Among 15 crystals of two elements, one with a minimum direct gap of 4.456 eV is wanted. Results within 0.200 eV count as a match. The minimum direct gap comes from r2SCAN+D3(BJ) calculations in GPAW, done for one candidate after another. The atomic positions and cells were relaxed with r2SCAN beforehand.

The following table gives the mean atomic mass of each candidate, which is already known.

| candidate | structure | mean atomic mass (u) |
|---|---|---|
| Mg2Sn | antifluorite | 56 |
| SiO2 | Fd-3m | 20 |
| CaCl2 | Pbcn | 37 |
| NaN3 | R-3m | 16 |
| SiC | Cm | 20 |
| BaP | P-6m2 | 84 |
| SiO2 | I-42d | 20 |
| NaH | rock salt | 12 |
| GaN | NiAs type | 42 |
| LaCl3 | P6_3/m | 61 |
| GeO2 | P6_222 | 35 |
| KN3 | R-3m | 20 |
| CdSe | wurtzite | 96 |
| CdH2 | rutile | 38 |
| AlAs | zinc blende | 51 |

Among crystals of two elements, a higher mean atomic mass mostly goes with a smaller minimum direct gap. This is known from earlier results. It helps us choose the next candidate.

I started with CaCl2. The calculation gives 6.294 eV.

This result is too high. So the next candidate should have a higher mean atomic mass. I chose LaCl3, with a mean atomic mass of 61 u. It gives 4.516 eV.

The target of 4.456 eV is met within the tolerance. The search over crystals took two runs.